Among 14 crystals that contain copper, I wanted to find one with a maximum zone-centre phonon frequency without LO shift of 302 cm⁻¹, allowing 10 cm⁻¹. Rather than calculating all of them, I computed the maximum zone-centre phonon frequency without LO shift with MACE-MPA-0 in MACE 0.3.16 for one candidate after another. Earlier calculations provide the mean nearest-neighbour distance of every candidate, and I collect them here.

```
candidate,structure,mean nearest-neighbour distance (Å)
CuIr,P4/mmm,2.6580
Zn3CuO4,Amm2,1.9901
TaCo3CuW,R3m,2.4925
La2CuP2Se,P-6m2,2.5710
CuRu3,Pmm2,2.6149
Cu4SeS3,P3m1,2.2800
CoNiCu2,R-3m,2.5018
Co2Cu2Ag,C2/m,2.5136
TiAlCuIr,F-43m,2.6428
Zr3Al3Cu2Pt,P-62m,2.6298
GaCuAsBr,I2_12_12_1,2.4284
Al2CuRh,P2/m,2.5608
CuPtSn2,Pnnm,2.6753
AlGa3Cu4O8,P-3m1,1.9037
```

Among crystals that contain copper, a larger mean nearest-neighbour distance has mostly gone together with a lower maximum zone-centre phonon frequency without LO shift in earlier results, and I let this guide my choice. A first calculation, for CuPtSn2, gives 210 cm⁻¹. As the value is too low, I went on to Co2Cu2Ag, whose mean nearest-neighbour distance of 2.5136 Å is smaller. The calculation gives 211 cm⁻¹. This is too low, so I turned to a crystal with a smaller mean nearest-neighbour distance: GaCuAsBr, whose mean nearest-neighbour distance is 2.4284 Å. It gives 248 cm⁻¹. A linear estimate from the last two results places the target near a mean nearest-neighbour distance of 2.3041 Å. The closest remaining candidate is Cu4SeS3 (2.2800 Å), which gives 298 cm⁻¹. The search is over: this is the crystal that meets the target of 302 cm⁻¹.